Which of 9 crystals of two elements has a minimum direct gap of 3.376 eV, within 0.100 eV? To answer this, we run WC calculations in GPAW 26.7.0, one candidate at a time. For the geometry, we rely on a prior relaxation with r2SCAN. We already know the mean atomic mass of all candidates, as the following table shows.

| candidate | mean atomic mass (u) |
|---|---|
| CaC2 (rutile) | 21.37 |
| SiGe5 (P3m1) | 65.21 |
| IrP2 (P2_1/c) | 84.72 |
| CdF2 (fluorite) | 50.14 |
| BAs (zinc blende) | 42.87 |
| IrAs2 (P2_1/c) | 114.02 |
| BeO (P4_2/mnm) | 12.51 |
| Cs2Se (Pnma) | 114.93 |
| Si9Pb (I-4) | 46.00 |

For crystals of two elements, earlier results link a higher mean atomic mass to a smaller minimum direct gap in most cases, and this guides the choice. For the first candidate, Cs2Se, we obtain 1.832 eV. With the result below the target, we turn to a lower mean atomic mass. The candidate SiGe5 has a mean atomic mass of 65.21 u and gives 0.292 eV. For SiGe5, the result departs from the target, which the rule of thumb does not predict. Other factors besides the mean atomic mass play a role, so we continue. Because the result is too low, we move to a lower mean atomic mass and choose BeO (12.51 u). Its result is 7.107 eV. We fit a straight line to the last two results and obtain a mean atomic mass of about 41.36 u for the target. The closest remaining candidate, BAs with 42.87 u, gives 3.420 eV. That is close enough to 3.376 eV, and the search ends with this crystal.